Calculations with G0W0@PBE in VASP 6.6.1 show at which pressure the band gap of Na2S (P6_3/mmc) comes to 3.38 eV, within 0.04 eV. A separate relaxation with PBE gave the crystal structures used here. We can compute results at 0, 2, 4 and 8 GPa, and at no other setting.

We start at 0 GPa. The result is 3.15 eV.

The search started from an extreme setting. That run gave a value that was too low. All remaining settings therefore lie on one side. The next choice was 2 GPa, which gave 3.39 eV.

This meets the target of 3.38 eV within the tolerance. The search ends after two runs.

The runs suggest, by interpolation, that 3.38 eV is reached exactly at about 1.92 GPa.